# Locating a target net spin moment per atom within a set of crystals that contain selenium

The aim was to identify, among 9 crystals that contain selenium, a crystal whose net spin moment per atom is 0.204 μB to within 0.030 μB, with each candidate calculated in turn by LDA in Quantum ESPRESSO 7.5.

Table entries below give the density of states near the Fermi level of each candidate as known from earlier calculations.

| candidate | DOS within 0.2 eV of the Fermi level (states/eV per atom) |
|---|---|
| CrCuSe2 (R3m) | 0.3 |
| MnFeSe2 (P-4m2) | 0.9 |
| FeNiSe2 (P-4m2) | 1.0 |
| MnHgTeSe (R-3m) | 0.5 |
| MnCdTeSe (R-3m) | 0.5 |
| VSe2 (CdI2 type) | 0.8 |
| FeHSe2 (Pnnm) | 0.6 |
| Cr2TeSe (P4mm) | 1.0 |
| Li2CrSe2 (P-4m2) | 0.4 |

Among crystals that contain selenium, a higher density of states near the Fermi level has mostly gone with a smaller net spin moment per atom in earlier results, and the choice of candidates is guided by this.

We began with VSe2, whose net spin moment per atom comes out as 0.001 μB.

As the result is too low, FeHSe2 was taken next because of its lower density of states near the Fermi level, 0.6 states/eV per atom, and it gives 0.176 μB.

As this value agrees with 0.204 μB within the tolerance, this is the crystal sought, and the search ends here.